**Selecting from crystals of space group Immm by volume per atom**

Among 9 crystals of space group Immm, one with a volume per atom of 13.1 Å³ (tolerance 0.8 Å³) is sought. The volume per atom is calculated candidate by candidate using PBE in the unnamed plane-wave code. Each candidate's mean atomic mass is available beforehand and is given in the table.

| candidate | mean atomic mass (u) |
|---|---|
| Co4RuSi10 | 41 |
| Zr2TiS6 | 47 |
| HfGe3O8 | 44 |
| Ba3Al2Si2 | 75 |
| Cr2MoN3 | 40 |
| PtRu2 | 132 |
| Ge3Se2S | 68 |
| Rb2NiTe2 | 97 |
| YSc2N3 | 37 |

Candidates are picked using a trend seen in earlier results for crystals of space group Immm, where a higher mean atomic mass mostly goes with a larger volume per atom. The first calculation, for PtRu2, gives a volume per atom of 14.4 Å³. Too high, so Rb2NiTe2 is chosen next for its lower mean atomic mass of 97 u. Its result is 34.9 Å³. For Rb2NiTe2 the result moves away from the target, which shows that the mean atomic mass does not decide everything. As the result is too high, the search moves to a lower mean atomic mass, choosing YSc2N3 (37 u). This gives 12.6 Å³. With this result the crystal sought has been found, and the search ends.